# Controlling the volume per atom of In2Si2O7 (C2/m) with the strain along [100] under uniaxial stress

The task is to find the strain along [100] under uniaxial stress that gives In2Si2O7 (C2/m) a volume per atom of 12.15 Å³ within 0.01 Å³. Each run is a PBEsol calculation in VASP. Calculations can only be done at -2.4, -1.2, 0, +1.2 and +2.4 %.

A first calculation at −2.4 % returns 11.97 Å³. So far the value is too low. The next setting follows from the fact that stretching a crystal usually gives it more volume, which points to 0 %. Its result is 12.05 Å³.

A linear estimate from the last two points puts the target near +3.0 %. The closest setting that can be run is +2.4 %, and it gives 12.16 Å³. That result is within the tolerance of the target, which ends the search.